### Which of the crystals of two elements has the wanted band gap

The task is to find, among 8 crystals of two elements, a crystal with a band gap of 1.6 eV. The tolerance is 0.1 eV. The calculations use B3PW91 in PySCF, one candidate at a time. The crystal structures had been relaxed beforehand with a different method, PBE+D3(BJ).

For every candidate, the mean atomic mass is known beforehand. The following table gives it.

| candidate | structure | mean atomic mass (u) |
|---|---|---|
| InSe | P-6m2 | 97 |
| MoSe2 | P6_3/mmc | 85 |
| WS2 | P6_3/mmc | 83 |
| GeS2 | P4_2/nmc | 46 |
| InS | P-6m2 | 73 |
| WSe2 | P6_3/mmc | 114 |
| SnSe2 | CdI2 type | 92 |
| GeS2 | I-42d | 46 |

Among crystals of two elements, a higher mean atomic mass mostly goes with a smaller band gap. Earlier results show this. We use it to choose the next candidate.

WS2 is the first candidate. It gives a band gap of 1.9 eV. The result is too high. The search moves to a higher mean atomic mass. The next candidate is SnSe2, at 92 u. It yields 1.3 eV. By a straight line through the last two results, the target lies near a mean atomic mass of 88 u. We take MoSe2, whose mean atomic mass of 85 u is closest among those left. It gives 1.7 eV. The result lies within the tolerance. So this is the crystal sought.